Step by step: setting the minimum direct gap of AlIn5N6 (Cm) with the strain along [100] under uniaxial stress

Our goal is a minimum direct gap of 0.325 eV for AlIn5N6 (Cm), within 0.005 eV, and the setting we can change is the strain along [100] under uniaxial stress. We find it by running LDA calculations in SIESTA 5.4.2. We cannot choose any setting we like here. The only ones we can run are 0, +0.75, +1.5 and +2.25 %.

To start, we run the calculation at +1.5 %. It gives 0.297 eV. The value is below the target. With only one result, we do not yet know which direction raises it, so we try +0.75 % next and get 0.328 eV. This meets the target: at +0.75 %, the value is 0.328 eV, close enough to 0.325 eV. That took two runs. Interpolation between the calculated points puts the exact value of 0.325 eV at about +0.823 %.